The question was what biaxial strain in the (001) plane brings the density of CdHgSeS (Pmm2) to 6.40 g/cm³, give or take 0.01 g/cm³. I searched for the answer with MS2 in VASP. The settings available to me are 0, +1.2, +2.4 and +3.6 %, and nothing in between.

The first calculation was at +2.4 %. It came out at 6.38 g/cm³. The last result was too low, and since stretching a crystal usually lowers its density, 0 % was the sensible next setting. That run gave 6.44 g/cm³. A linear estimate from the two latest runs gives about +1.6 %. The nearest available setting is +1.2 %, and there the result was 6.41 g/cm³. Close enough to the target, so I stopped here.